Search among crystals that contain nitrogen for a target Young's modulus

The aim is to find, among 10 crystals that contain nitrogen, one with a Young's modulus of 195 GPa, within 10 GPa. Candidates are calculated one at a time with PET-OMat-S in UPET.

Earlier calculations give the volume per atom for each candidate, as listed below.

```
candidate      structure  volume per atom (Å³)
Zr3Hf2TiC2N4        Amm2                  11.9
ZrMo3N4             Cmmm                  10.6
Ge3P2N2           P2_1/m                  17.3
Ni3NCl3            Pm-3m                  13.8
Ga4SbN3           P6_3mc                  15.6
Mg3Si2Ge2SnN8         P1                  12.2
Si3Ge2SnN8            Cm                   9.9
ZrNb2MoN4           P3m1                  11.2
GaIn2As2N             Cm                  22.4
VFe2N3             P-3m1                   8.4
```

For crystals that contain nitrogen, earlier results indicate that the Young's modulus is mostly lower where the volume per atom is larger, which informs the choice of candidate.

1. The first candidate is Ga4SbN3, with a Young's modulus of 68 GPa.
2. Zr3Hf2TiC2N4 follows, as its volume per atom of 11.9 Å³ is smaller and the last result was too low. The result is 381 GPa.
3. Using a straight line through the last two results, the target volume per atom is about 14.1 Å³. Among the remaining candidates Ni3NCl3 is closest, at 13.8 Å³, and yields 106 GPa.
4. Drawing a straight line through the last two results points to a volume per atom of about 13.2 Å³. Mg3Si2Ge2SnN8, with 12.2 Å³, is nearest among those left and gives 198 GPa.

This matches the target of 195 GPa within the tolerance, and after four runs the crystal sought has been found.